This search finds the thickness of a film with (11-20) faces that brings the electron affinity of NaAlSeS (R3m) to 2.190 eV, with a tolerance of 0.002 eV. All runs were done with PBE0@PBE in GPAW 26.7.0. Keep in mind that the geometries come from an earlier relaxation with LDA. Only the settings 5.4, 9, 12.6 and 16.2 Å can be used here, so any value in between has to be judged from these runs.

The first run, at 12.6 Å, gives 2.196 eV. Since the value is too high and one run says nothing about direction, we add a run at 9 Å, which yields 2.190 eV. That result is close enough to the target, and the search ends.